The question here is what biaxial strain in the (0001) plane brings the mean nearest-neighbour distance of MgZn3O4 (P3m1) to 1.973 Å, to within 0.001 Å. Calculations with SevenNet-0 in SevenNet answer it. For this check, the available settings are -3.6, -2.4, -1.2 and 0 %, so the answer has to come from one of those.

At 0 % the result is 1.999 Å.

The value so far is too high. Since stretching a crystal usually moves its atoms apart, the next run goes to -1.2 %, which gives 1.990 Å.

A linear estimate gives about -3.5 %. The closest available setting is -3.6 %, with 1.973 Å.

That is within the tolerance, so the search stops here.